I wanted to find the strain along [1-100] under uniaxial stress at which the density of SiO2 (P3_221) reaches 2.626 g/cm³, within 0.007 g/cm³, using PET-OMAD-S calculations in UPET 0.3.1. In this setup, runs are possible only at -3, -1.5, 0, +1.5 and +3 %.

I started at +1.5 % and obtained 2.549 g/cm³. The value so far is too low. Since stretching a crystal usually lowers its density, I moved to 0 %, which gave 2.577 g/cm³.

A straight line through the last two runs reaches the target at about -2.6 %. The nearest available setting is -3 %, which gave 2.644 g/cm³. The linear estimate from the two latest runs is -2.2 %. Taking the nearest setting, -1.5 %, I obtained 2.610 g/cm³. This search stops without a setting that meets the tolerance. The target of 2.626 g/cm³ falls between the results of the adjacent settings -3 % and -1.5 %, and neither is close enough. The best available is -1.5 %, which gave 2.610 g/cm³. A linear estimate between them places the target at about -2.2 %.